For YSc4InN6 (C2/m), the biaxial strain in the (001) plane giving a band gap of 0.60 eV within 0.01 eV is located with PBEsol calculations in SIESTA. Structures relaxed beforehand with r2SCAN were used. Calculations can be carried out only at 0, +0.8, +1.6 and +2.4 %.

The calculation at +0.8 % yields 0.67 eV. Since the result is too high and one run does not show the direction, 0 % is tried next. The result is 0.70 eV.

Linear estimation from the last two runs gives about +2.67 %. The run is made at +2.4 %, the closest available, with the result 0.60 eV. The target of 0.60 eV is thus met within the tolerance, and the search is concluded after three runs.

A complete list of the runs, in chronological order, is given below.

| strain (%) | band gap (eV) |
|---|---|
| 0.8 | 0.67 |
| 0 | 0.70 |
| 2.4 | 0.60 |